### Choice of the biaxial strain in the (100) plane for a prescribed density of Zr2Ni (I4/mcm)

For Zr2Ni (I4/mcm), the biaxial strain in the (100) plane required for a density of 7.085 g/cm³ within 0.005 g/cm³ is located by successive CHGNet 0.3.0 runs in the chgnet package. Calculations are available only at the following settings: -1.5, 0, +1.5 and +3 %.

The first setting, 0 %, yields 7.161 g/cm³.

The current value is too high. Since stretching a crystal usually lowers its density, the next run uses +3 % and gives 7.084 g/cm³.

This meets the target of 7.085 g/cm³ within tolerance, and the search stops.